### Matching a wanted ionisation energy within films with (010) faces

The aim is to find, among 11 films with (010) faces, one with an ionisation energy of 4.8 eV to within 0.1 eV. Each candidate is calculated in turn with HSE06@PBE in GPAW 26.7.0. The crystal structures had been relaxed with PBEsol before these calculations. Earlier calculations give the band gap of each candidate:

```
candidate        crystal structure                    film  band gap (eV)
KIO3(010)                   P2_1/m                  12.7 Å           4.65
K3Se2Cl3O7(010)                  –  8 Å, Se at the surface           3.53
CaPbF4(010)                 P2_1/m                   3.8 Å           6.48
ZnGeN2(010)                 P2_1/c                   6.4 Å           2.86
SnPb2TeSe2(010)               Imm2                   9.3 Å           0.73
GaInN2(010)                     Cm                   5.0 Å           1.66
Ga2AsN(010)                     Cm                  10.7 Å           2.07
Si4GeSn(010)                  Imm2         8.0 Å, H-capped           1.52
PbCO3(010)                       –   8 Å, O at the surface           5.12
AlGaIn2P4(010)                  Cm                   4.0 Å           2.70
Li2PdO2(010)                  Immm                   3.8 Å           3.00
```

In earlier results for films with (010) faces, the band gap and the ionisation energy mostly rose together, with a larger band gap matching a higher ionisation energy. This informs which candidate comes next.

The first candidate is PbCO3(010), and its ionisation energy comes out as 8.0 eV. The result exceeds the target. We move to a smaller band gap and take SnPb2TeSe2(010) (0.73 eV), which yields 4.4 eV. The straight line through the last two results reaches the target at a band gap of about 1.22 eV. Next is Si4GeSn(010), whose band gap of 1.52 eV is nearest, and the result is 4.8 eV. With this, the crystal that was looked for is found.